**Share of Al replaced by Sc as a control parameter for the Debye temperature of AlN (wurtzite)**

Calculations with PBEsol in Quantum ESPRESSO 7.5 are used to locate the share of Al replaced by Sc at which AlN (wurtzite) has a Debye temperature of 654 K, within 10 K. Calculations are available only at 0, 25, 50 and 75 %.

The search starts at 0 %, where the result is 916 K. A value that is too high at the extreme setting of the range leaves only one direction open. The search continued with 50 % and obtained 704 K. Moving further in the same direction, to 75 %, gives 650 K. With this result inside the tolerance, the search is complete.